### Adjusting strain along [100] under uniaxial stress to reach a target volume per atom in MnZn2Te3 (Imm2)

Calculations at the PBE level in the unnamed plane-wave code are used here to find at which strain along [100] under uniaxial stress the volume per atom of MnZn2Te3 (Imm2) equals 29.785 Å³, within 0.020 Å³. Runs are possible only at the following settings: -1.6, -0.8, 0, +0.8 and +1.6 %.

The first run, at 0 %, gives 30.000 Å³. Our value at this stage is too high, and stretching a crystal usually gives it more volume. The next setting is therefore −0.8 %, with a result of 29.897 Å³. A straight line through the last two runs reaches the target at about −1.67 %. The nearest available setting is −1.6 %, which gives 29.790 Å³. This lies within the tolerance, so the search ends here.